At which share of Se replaced by S does the lattice parameter a of Zn2TeSe (P-4m2) come to 4.04 Å, within 0.01 Å? We answer this with PET-OMAD-S calculations in UPET 0.3.1. Runs are available at 0, 25, 50, 75 and 100 % and at no other setting.

The first run, at 75 %, gives 4.07 Å. The value lies above the target. With only one run, the direction is unclear, so a second run at 25 % follows and gives 4.12 Å. The wrong direction, then. A run on the other side, at 100 %, returns 4.04 Å. The result lies within the tolerance, which ends the search after three runs.